Which of 9 crystals that contain silicon has a mean nearest-neighbour distance of 1.8287 Å, within 0.0300 Å? The mean nearest-neighbour distance is calculated for one candidate at a time with revPBE in GPAW 26.7.0.

The search is guided by the mean atomic mass, which is known for each candidate and listed here.

| candidate | structure | mean atomic mass (u) |
|---|---|---|
| Si3N4 | Fd-3m | 20.04 |
| Si3Ge3N8 | R-3m | 29.59 |
| HfTiSi4 | Amm2 | 56.45 |
| HfSiO4 | F-43m | 45.10 |
| SiGe | P-3m1 | 50.36 |
| Pt2Si | I4/mmm | 139.41 |
| NbSi | Cmmm | 60.50 |
| Zr6AlSiC4 | P-6m2 | 54.20 |
| Co2NiSi6 | I4/mmm | 38.34 |

Earlier results for crystals that contain silicon show that those with a higher mean atomic mass mostly have a larger mean nearest-neighbour distance. The next candidate is chosen with this in mind.

Starting with SiGe, the calculated mean nearest-neighbour distance is 2.4347 Å.

Since the value is too high, a candidate with a lower mean atomic mass is chosen next. This is Si3N4, whose mean atomic mass is 20.04 u, and its result is 1.8295 Å.

This crystal is the one that was looked for, so the search ends here.